Adjusting biaxial strain in the (10-10) plane to reach a chosen volume per atom in LiBr (NiAs type)

The question is at which biaxial strain in the (10-10) plane the volume per atom of LiBr (NiAs type) comes to 20.6 Å³, within 0.1 Å³. The runs use PBE+SOC in SIESTA. The choice of setting is limited to -3, -2, -1 and 0 %.

The first run, at 0 %, gives 21.2 Å³.

The value is too high. We know that stretching a crystal usually gives it more volume. So we move to -1 %. The result is 20.9 Å³.

The last two runs define a straight line. It meets the target near -2.0 %. The closest setting is -2 %, which gives 20.6 Å³.

This lies within the tolerance. The search is complete after three runs.

The table lists all runs in the order in which they were made.

<table>
<tr><th>strain (%)</th><th>volume per atom (Å³)</th></tr>
<tr><td>0</td><td>21.2</td></tr>
<tr><td>-1</td><td>20.9</td></tr>
<tr><td>-2</td><td>20.6</td></tr>
</table>